At which pressure does the lattice parameter a of Ti2CN (R-3m) reach 3.010 Å, within 0.002 Å? Calculations with r2SCAN+rVV10 in the unnamed plane-wave code answer this. The available settings are limited to 0, 2.5, 5, 7.5 and 10 GPa.

The run at 10 GPa comes first and gives 2.985 Å. It is known that pressure usually shortens the lattice parameters. The value so far being too low, 7.5 GPa was chosen next and gave 2.993 Å.

A straight line through the last two runs reaches the target at about 2.2 GPa. The nearest available setting, 2.5 GPa, gives 3.009 Å. This is within the tolerance. The search ends after three runs.